# WSe2 (single layer): ionisation energy against biaxial strain in its plane

Question: at which biaxial strain in its plane does the ionisation energy of WSe2 (single layer) reach 5.28 eV, within 0.01 eV? Calculations with HSE06@PBE in GPAW answer it. The structures were relaxed beforehand with PBE, a different method. We can run at -1, 0, +1 and +2 % only.

First run at 0 %: 5.24 eV.

This is below the target. With a single run the direction is unclear, so +1 % is tried next: 5.28 eV.

That is close enough to the target of 5.28 eV, and the search stops after two runs.